## Setting the volume per atom of CdS (zinc blende) through the share of S replaced by Se

We search for the share of S replaced by Se that brings the volume per atom of CdS (zinc blende) to 26.84 Å³ ± 0.20 Å³. All runs use WC in SIESTA 5.4.2. Only the settings 0, 25, 50, 75 and 100 % can be used.

The search begins at 50 %, which gives 26.09 Å³. The result falls short of the target. With one point the direction is unknown, so we try 75 %, which gives 26.96 Å³. The result meets the target of 26.84 Å³ within the tolerance. The search ends after two runs. An interpolation between runs puts the exact value of 26.84 Å³ at about 71.6 %.